Identifying, among crystals of space group Pmmm, a crystal with a given maximum zone-centre phonon frequency without LO shift

The question is which of 12 crystals of space group Pmmm has a maximum zone-centre phonon frequency without LO shift of 485 cm⁻¹, within 10 cm⁻¹. The maximum zone-centre phonon frequency without LO shift is calculated with LDA in SIESTA 5.4.2, one candidate at a time. For all candidates, the mean atomic mass is known beforehand, as shown below.

| candidate | mean atomic mass (u) |
|---|---|
| Zr2SiGe | 70.8 |
| Ta2SiGe | 115.7 |
| CuAuPd4Sn2 | 115.5 |
| Ru3W | 121.8 |
| SrCaSbI | 94.1 |
| Ta3W5 | 182.8 |
| Cu2SeI2 | 92.0 |
| CaLiAlP2 | 27.2 |
| LiSbS2 | 48.2 |
| AlCuAgPt | 98.4 |
| Pb8Se7S | 140.2 |
| NiCuPdSn | 86.8 |

In earlier results for crystals of space group Pmmm, the maximum zone-centre phonon frequency without LO shift mostly falls as the mean atomic mass rises, and this relation guided which candidate came next. Starting with Pb8Se7S, the calculation gives a maximum zone-centre phonon frequency without LO shift of 186 cm⁻¹. Too low a value calls for a lower mean atomic mass, so CaLiAlP2, with 27.2 u, follows and gives 488 cm⁻¹. Its result meets the target of 485 cm⁻¹ within the tolerance, which identifies it as the crystal sought.